# Screening crystals that contain oxygen by band gap

Among 11 crystals that contain oxygen, we look for one with a band gap of 7.28 eV, to within 0.06 eV. Each candidate is calculated in turn with DD-r2SCANH, using the unnamed plane-wave code. The crystal structures were relaxed beforehand with r2SCAN. Each candidate's mean atomic mass is known in advance. Here they are.

| candidate | mean atomic mass (u) |
|---|---|
| ScVO4 (I4_1/amd) | 27 |
| Hf3SiO8 (Immm) | 58 |
| SrBiAsO6 (P312) | 52 |
| ZnO2 (Pa-3) | 32 |
| La2YCu3O6 (C2/m) | 54 |
| BaBiAsO6 (P312) | 57 |
| ZrO2 (fluorite) | 41 |
| Mg2TiGeO6 (C2/m) | 27 |
| MgO (zinc blende) | 20 |
| YCuO2 (R-3m) | 46 |
| Ca2SnO4 (Pbam) | 38 |

Earlier results for crystals that contain oxygen show that those with a higher mean atomic mass mostly have a smaller band gap, and this guides the choice.

Our first choice is ZnO2. The result is 5.78 eV. Too low. The next candidate, MgO, has a lower mean atomic mass of 20 u and gives 7.28 eV. This crystal satisfies the requirement, and we can stop after two runs.